## Control of the volume per atom of HfN (rock salt) by way of the strain along [001] under uniaxial stress

For HfN (rock salt), the volume per atom is to be brought to 11.81 Å³, within 0.01 Å³, by varying the strain along [001] under uniaxial stress. Calculations with SevenNet-l3i5 in SevenNet supply the values. Only the settings 0, +1, +2 and +3 % can be computed.

A first calculation at 0 % yields 11.67 Å³. The value so far is too low. Since stretching a crystal usually gives it more volume, the next setting is +1 %. It gives 11.74 Å³. By a linear estimate from the two most recent runs, the target lies at about +2.0 %. At +2 %, the nearest available setting, the result is 11.80 Å³. The search ends here, after three runs. The result is within the tolerance.